## A crystal of specified transverse speed of sound from crystals of space group I4/mmm that contain chlorine

PET-OMat-S calculations in UPET, one candidate at a time, seek a transverse speed of sound of 1.66 km/s (within 0.05 km/s) among 12 crystals of space group I4/mmm that contain chlorine. Values of mean nearest-neighbour distance for the candidates, taken from earlier calculations:

| candidate | mean nearest-neighbour distance (Å) |
|---|---|
| K3Cd2Cl7 | 2.780 |
| Mg3H2Cl4 | 2.147 |
| Sc2TiS4Cl2 | 2.427 |
| K2CdCl4 | 2.752 |
| Li3AuCl4 | 2.579 |
| Ag3AuCl4 | 2.737 |
| K3Co2Cl7 | 2.645 |
| Li3BrCl2 | 2.536 |
| K2Na4MnCl8 | 2.782 |
| K3Fe2Cl7 | 2.665 |
| Li6VBr4Cl4 | 2.582 |
| Na3AuCl4 | 2.791 |

For crystals of space group I4/mmm that contain chlorine, earlier results link a larger mean nearest-neighbour distance mostly to a lower transverse speed of sound. The search uses this to choose candidates.

For Sc2TiS4Cl2, the first candidate, the transverse speed of sound is 3.18 km/s.

This is too high, so a crystal with a larger mean nearest-neighbour distance comes next: Na3AuCl4, with 2.791 Å. It gives 1.64 km/s.

With the result inside the tolerance of the target, this crystal is the one sought. The search took two runs.